Searching among crystals of space group Pmn2_1 for a crystal with a chosen formation energy

Which of 11 crystals of space group Pmn2_1 has a formation energy of -0.489 eV/atom, to within 0.060 eV/atom? The formation energy is calculated for one candidate after another with PBEsol in Quantum ESPRESSO.

Listed here is mean nearest-neighbour distance for the candidates, as found in earlier calculations.

```
candidate	mean nearest-neighbour distance (Å)
CdPbS2	2.69
InHO2	1.43
OsSnTe	2.62
ScTaAl2	2.63
SiGeO4	1.81
CuAgSb2O4	2.05
GaInSb2	2.69
Ba2CdHgS4	2.64
HfTiN	2.12
ZrPtSi2	2.57
NiIrSiGe	2.36
```

Among crystals of space group Pmn2_1, a larger mean nearest-neighbour distance has mostly gone with a higher formation energy in earlier results, and the choice here follows this.

The search begins with SiGeO4, which gives -2.249 eV/atom. Since the result is too low, CdPbS2 is chosen next for its larger mean nearest-neighbour distance of 2.69 Å, and it gives -0.498 eV/atom. Here the result is within the tolerance around the target -0.489 eV/atom, so this is the crystal sought.